Finding the right share of Sb replaced by P for a chosen maximum zone-centre vibration frequency in KMgSb (P4/nmm)

For KMgSb (P4/nmm), the aim is a maximum zone-centre vibration frequency of 337 cm⁻¹, within 2 cm⁻¹. The question is what share of Sb replaced by P gets there, and PBEsol calculations in VASP answer it. Runs are possible at 0, 25, 50, 75 and 100 %, and at no other settings.

To begin with, a calculation at 100 % yields 342 cm⁻¹. With the first run at a limit of the range and its value too high, the remaining candidates all lie on one side. Trying 50 % next gives 317 cm⁻¹. One result at 50 % is on one side of the target, one at 100 % on the other. A run at 75 % in between gives 333 cm⁻¹. Here the search comes up empty. Results for the neighbouring settings 75 % and 100 % enclose the target of 337 cm⁻¹, but both miss the tolerance. Closest is 75 %, at 333 cm⁻¹, and a straight line between the two results meets the target near 86 %.